The density of Mg2ZnCdS4 (I-42m) is to reach 3.165 g/cm³, within 0.005 g/cm³, by a suitable choice of biaxial strain in the (001) plane. Calculations with PBE in Quantum ESPRESSO 7.5 find it. The search is restricted to -2.4, -1.2, 0, +1.2 and +2.4 %, since no other settings can be run.

The first run, at 0 %, gives 3.200 g/cm³.

The value is too high. We know that stretching a crystal usually lowers its density, so +1.2 % is the setting to try, and it yields 3.179 g/cm³.

A linear estimate gives about +2.0 %. The nearest setting that can be run is +2.4 %. It gives 3.162 g/cm³.

This matches 3.165 g/cm³ within the tolerance, which ends the search.

The runs are listed below in the order in which they were made.

```
strain (%)  density (g/cm³)
0                     3.200
1.2                   3.179
2.4                   3.162
```